Sought: the biaxial strain in the (001) plane that gives La3AlC (Pm-3m) an in-plane stress of 1.83 GPa, within 0.40 GPa. All runs were made with PBE+D3(BJ) in CP2K 2026.2. No settings other than -3, -1.5, +1.5 and +3 % were considered in the calculations.

The first run, at -1.5 %, gives -1.96 GPa. The next run used +1.5 %, which gave 1.76 GPa. This setting was chosen on the side indicated by physics, since more stretching needs more tensile stress and the preceding value was too low. This value lies within the tolerance, so the search was concluded after two runs.